The aim is a density of 6.68 g/cm³ (tolerance 0.02 g/cm³) for Y2ZnRh (P4/mmm), to be reached by varying the biaxial strain in the (001) plane. Calculations use PBE in GPAW. Runs can be carried out only at -3, -1.5, 0, +1.5 and +3 %, with no intermediate settings.

Starting from −1.5 %, the calculation gives 6.76 g/cm³. 0 % is chosen next because the value is too high and stretching a crystal usually lowers its density. This run gives 6.68 g/cm³. This lies within the tolerance, and the search ends after two runs.